The aim is to find the share of Li replaced by K for which Li2O (antifluorite) has a volume per atom of 20.0 Å³, with a tolerance of 0.6 Å³. Each run is a calculation with HSE06 in the unnamed code. Results can be looked up for the settings 0, 12.5, 62.5, 87.5 and 100 %, but not for any intermediate setting.

The search begins with a run at 12.5 %. The result is 9.9 Å³. The result is below the target. A single run does not tell us the direction, so a second one follows at 62.5 %, giving 17.6 Å³. From a linear estimate based on the last two runs, the target should lie at about 78 %. Running at 87.5 %, the closest available setting, gives 20.3 Å³. Since this is within the tolerance, the search is complete.

The following table gathers the runs discussed above and keeps the order in which they were made.

```
share replaced (%)  volume per atom (Å³)
12.5                                 9.9
62.5                                17.6
87.5                                20.3
```